Among 12 crystals that contain yttrium, we look for one with a Young's modulus of 336.2 GPa within 10.0 GPa, calculating candidates one at a time with PET-OMAD-S in UPET.

The table lists the formation energy of each candidate from previous calculations.

```
candidate    structure  formation energy (eV/atom)
YOs4Sb12          Im-3                     −0.1085
Li2YSbTe4         P2/m                     −0.8722
Y2Sc3N5         I4/mmm                     −1.9403
LaY3Se4          Pm-3m                     −1.8377
YAl2InAs4       P4/mmm                     −0.3988
YSc2AlN4            P1                     −1.7031
Y2Sc3GaN6           R3                     −1.5616
YSc5N6            C2/m                     −2.0344
Y2Al3In3N8        Cmm2                     −0.8643
Li2YSbTeSe3         Pm                     −1.0867
Li2YSbSe4         P2/m                     −1.1818
YScAlN3           P2/m                     −1.5851
```

The choice uses the trend found earlier for crystals that contain yttrium: a higher formation energy mostly comes with a lower Young's modulus. The search begins with LaY3Se4, with a Young's modulus of 68.6 GPa. Too low. The next candidate has a lower formation energy: YSc5N6, at −2.0344 eV/atom, gives 360.0 GPa. A straight line through the last two points gives a formation energy of about −2.0183 eV/atom. We take Y2Sc3N5, whose formation energy of −1.9403 eV/atom is nearest among those left, and obtain 334.3 GPa. This is the crystal sought, and the search ends.